The question here is which of 13 crystals of four elements has a minimum direct gap of 1.6 eV, within 0.1 eV. The minimum direct gap was calculated with LDA in CP2K, for one candidate at a time. From earlier calculations, the formation energy of each candidate is known. We list these values here.

| candidate | formation energy (eV/atom) |
|---|---|
| Al3B3PN5 (Cm) | −0.8611 |
| B5SbAs2P2 (Imm2) | −0.0593 |
| AlGa2In2As5 (Cm) | −0.3019 |
| Al2GaInSb4 (Cm) | −0.1552 |
| Mg4TeSeS2 (P3m1) | −1.1792 |
| GaB3As2N2 (Imm2) | 0.0703 |
| Al2GaAsN4 (Pm) | −0.8112 |
| Sc2AlGaN4 (C2/m) | −1.6516 |
| Sc2AlInN4 (Pmmm) | −1.5045 |
| NaYAsBr (R3m) | −1.4745 |
| Mg4CdHgO6 (P2/m) | −2.1039 |
| Al2GaIn2N5 (Cm) | −0.9113 |
| LaAlGa2O6 (R3) | −2.7422 |

For crystals of four elements, earlier results indicate that the minimum direct gap is mostly smaller where the formation energy is higher. The choice of candidates follows this trend. Starting with NaYAsBr, we obtain a minimum direct gap of 2.2 eV. The value lies above the target. A crystal with a higher formation energy is therefore next: Al3B3PN5, whose formation energy is −0.8611 eV/atom. It gives 1.7 eV. That matches the target of 1.6 eV, so this is the crystal sought, found after two runs.